Locating the biaxial strain in the (111) plane at which AlAs (zinc blende) reaches a target minimum direct gap

Using the unnamed code with PBEsol, we locate the biaxial strain in the (111) plane at which AlAs (zinc blende) reaches a minimum direct gap of 1.98 eV to within 0.01 eV. The available settings are limited to -2, -1, 0, +1 and +2 %.

The search begins at 0 %, which gives 1.91 eV. This is too low, and a single run does not show which way to go, so we add a run at -2 %. It gives 1.98 eV. This lies within the tolerance of the target, and the search ends here.